### Finding the biaxial strain in the (110) plane that gives SnTe (rock salt) the wanted in-plane stress

This search looks for the biaxial strain in the (110) plane at which the in-plane stress of SnTe (rock salt) hits 1.04 GPa to within 0.10 GPa, using PET-MAD-S 1.6 as implemented in UPET. Runs are possible only at -2, -1, +1 and +2 %.

We start at +1 % and get 0.68 GPa. The value so far is too low. Since more stretching needs more tensile stress, the next setting to try is +2 %, which gives 1.34 GPa. The search ends without a match. The target of 1.04 GPa lies between the results for +1 % and +2 %, which are neighbouring settings, but neither result is within the tolerance. The closer one is +2 %, with 1.34 GPa. A straight line between the two results reaches the target at about +1.5 %.